For TeO2 (P4_12_12), the biaxial strain in the (001) plane is to be found at which the density equals 6.02 g/cm³ to within 0.01 g/cm³. The question is answered by calculations with PBEsol, using VASP 6.6.1. No settings other than 0, +1, +2 and +3 % were considered in the calculations.

A first run is made at 0 %. It gives 6.13 g/cm³. The next run used +1 %, which gave 6.02 g/cm³. This setting was chosen on the side indicated by physics, since stretching a crystal usually lowers its density and the preceding value was too high. The deviation from the target is within the tolerance. The search was therefore closed.